Which of the films with (11-20) faces that contain selenium has the wanted ionisation energy

Which of 13 films with (11-20) faces that contain selenium has an ionisation energy of 5.411 eV, within 0.060 eV? We calculate the ionisation energy for one candidate at a time with PBEsol in VASP.

The mean nearest-neighbour distance of every candidate is known from earlier calculations. The table lists them.

| candidate | crystal structure | film | mean nearest-neighbour distance (Å) |
|---|---|---|---|
| HgSe(11-20) | wurtzite | 8.7 Å | 2.591 |
| ZnHgSeS(11-20) | R3m | 6.0 Å | 2.379 |
| Mg4TeSeS2(11-20) | P3m1 | 10.5 Å | 2.465 |
| Ge4SnTe4Se(11-20) | R3m | 4.2 Å | 2.714 |
| MgBeSe2(11-20) | P3m1 | 5.8 Å | 2.267 |
| Gd2SeO2(11-20) | P-3m1 | 3.9 Å | 2.275 |
| Zn4SeS3(11-20) | P3m1 | 7.7 Å | 2.281 |
| MgHgTeSe(11-20) | R3m | 6.7 Å | 2.622 |
| GeSnTeSe(11-20) | R3m | 4.2 Å | 2.660 |
| Pb5Te2Se2S(11-20) | R3m | 6.6 Å | 2.799 |
| Cd2SnTeSe2(11-20) | P-3m1 | 4.2 Å | 2.650 |
| Zn2SeS(11-20) | R3m | 5.8 Å | 2.303 |
| MgCdSe2(11-20) | P3m1 | 8.5 Å | 2.548 |

Earlier results for films with (11-20) faces that contain selenium link the two properties: a larger mean nearest-neighbour distance usually means a lower ionisation energy. We use this to choose.

Starting with Ge4SnTe4Se(11-20), we obtain 4.532 eV. Since the value is too low, the next candidate has a smaller mean nearest-neighbour distance. That is ZnHgSeS(11-20), with 2.379 Å. Its result is 5.676 eV. The last two results, joined by a straight line, point to a mean nearest-neighbour distance of about 2.457 Å. Nearest among the remaining crystals is Mg4TeSeS2(11-20), with 2.465 Å. Its result is 5.598 eV. Assuming a straight line through the last two results, the target lies at a mean nearest-neighbour distance of about 2.671 Å. We pick GeSnTeSe(11-20), whose mean nearest-neighbour distance of 2.660 Å is closest, and get 4.707 eV. With a straight line through the last two results, we expect the target near a mean nearest-neighbour distance of 2.506 Å. We take MgCdSe2(11-20) (2.548 Å) and get 6.039 eV. A linear estimate from the last two points gives a mean nearest-neighbour distance of about 2.601 Å. Of those left, HgSe(11-20) comes nearest, with 2.591 Å. It gives 5.432 eV. So this crystal is the one. The search took six runs.